We seek the biaxial strain in the (0001) plane at which the density of states near the Fermi level of IrMo (R-3m) equals 0.825 states/eV per atom to within 0.002 states/eV per atom. The calculations use PBE as implemented in SIESTA 5.4.2. Runs are limited to 0, +1.5, +3 and +4.5 %, and no intermediate settings are available.

The first run, at +1.5 %, gives 0.832 states/eV per atom.

Because this is above the target and one run cannot show the trend, a second run at 0 % is needed. It yields 0.820 states/eV per atom. Between the neighbouring settings 0 % and +1.5 % the result passes the target of 0.825 states/eV per atom, but neither of them falls within the tolerance. Of the two, 0 % comes closest, with 0.820 states/eV per atom. Interpolating linearly, the target would be reached at about +0.6 %.